I need the thickness of a film with (11-20) faces at which Zn2Cd2SeS3 (R3m) has an electron affinity of 3.967 eV, with a tolerance of 0.020 eV. To find it I ran r2SCAN+D4 calculations in the unnamed plane-wave code at several settings. My runs are limited to 4, 6, 8 and 10 Å.

A first calculation at 6 Å yields 3.763 eV. That is too low, and one run does not tell me which direction to go, so I tried 10 Å next. It gives 3.954 eV. This value is acceptable, and I stopped the search.